### How the mean nearest-neighbour distance of Ti6GaPb (P-6m2) depends on strain along [11-20] under uniaxial stress: status of the search

The aim of this search is the strain along [11-20] under uniaxial stress that brings the mean nearest-neighbour distance of Ti6GaPb (P-6m2) to 2.850 Å within 0.003 Å. All runs use PET-OMat-S in UPET. My runs are restricted to 0, +1, +2 and +3 %.

At +3 % I get 2.832 Å. First run: extreme setting, value too low. Remaining settings lie on one side. Run at +1 % gives 2.866 Å. A straight line through the last two runs reaches the target at about +1.9 %. The nearest available setting is +2 %, which gives 2.851 Å. Since this is within the tolerance, no further runs were needed.